We look for a crystal with a Fermi velocity of 2.75 ×10⁵ m/s, give or take 0.09 ×10⁵ m/s, among 9 crystals of space group P-4m2. Each candidate is calculated in turn with PBE in the unnamed code. For every candidate we already know the mean atomic mass, as listed below.

```
candidate	mean atomic mass (u)
GeSn2C	81
TaSiC2	58
AlSbAs2	75
ZnCuO2	40
VSiC2	26
GaSbAs2	85
GePb2C	125
NbSiC2	36
In2SbN	91
```

Earlier results for crystals of space group P-4m2 show that those with a higher mean atomic mass mostly also have a higher Fermi velocity. We used this to guide the choice of candidates. The first candidate is TaSiC2, and its Fermi velocity comes out as 4.07 ×10⁵ m/s. To bring the value down, we take VSiC2, which has a lower mean atomic mass (26 u). This gives 2.81 ×10⁵ m/s. That matches the target of 2.75 ×10⁵ m/s, and the search stops after two runs.